CsCl (CsCl type): setting the elastic constant C12 by means of the pressure

To determine the pressure at which CsCl (CsCl type) attains an elastic constant C12 of 31.6 GPa, within 1.0 GPa, a series of PBEsol calculations was carried out in Quantum ESPRESSO. Only the settings 0, 1.5, 3, 4.5 and 6 GPa can be examined, as the runs are restricted to these values.

A first run at 0 GPa produces 9.0 GPa.

With the first run placed at one end of the range of settings and its result too low, the remaining candidates all lay on one side, and the following run, at 1.5 GPa, gave 16.1 GPa.

The straight line connecting the two latest results crosses the target at about 4.8 GPa, and the nearest available choice, 4.5 GPa, gives 29.2 GPa.

The last step went in the right direction but not far enough, so the next calculation is made further on, at 6 GPa. It gives 35.4 GPa.

Between 4.5 GPa and 6 GPa, two adjacent settings among those available, the result passes through the target of 31.6 GPa without either one falling within the tolerance. Of these, 4.5 GPa is closer, at 29.2 GPa, and linear interpolation suggests the target would be met at about 5.1 GPa.